### What biaxial strain in the (0001) plane gives WN (WC type) the in-plane stress we are after

The aim here is to find the biaxial strain in the (0001) plane at which WN (WC type) has an in-plane stress of 4.93 GPa, give or take 1.00 GPa, using calculations with PBEsol in GPAW. Only certain settings are open to the calculations here, namely -1.6, -0.8, +0.8 and +1.6 %.

The first run, at +1.6 %, gives 9.99 GPa.
At this point the value is too high. It is well established that more stretching needs more tensile stress, so −0.8 % is the sensible next step. It gives −6.28 GPa.
Drawing a straight line through the two most recent results puts the target near +0.85 %. We run at +0.8 %, the closest setting on offer, and get 4.97 GPa.
Close enough to the target of 4.93 GPa, that result ends the search.